Our goal: tune the biaxial strain in the (001) plane until the volume per atom of Na2Mg2CS (P4mm) comes to 17.59 Å³, to within 0.05 Å³. Each run is a SevenNet-l3i5 calculation done in SevenNet. The settings we can run are -1.5, -0.75, 0, +0.75 and +1.5 %, and those are the only ones available to us.

We begin at 0 %, which gives 18.06 Å³. Here the physics tells us where to go: stretching a crystal usually gives it more volume. Our value is too high, so we step to −0.75 % and get 17.81 Å³. A straight line through the last two runs reaches the target at about −1.41 %. The nearest setting we can use is −1.5 %, and it gives 17.58 Å³. This is close enough to 17.59 Å³, and we can stop after three runs.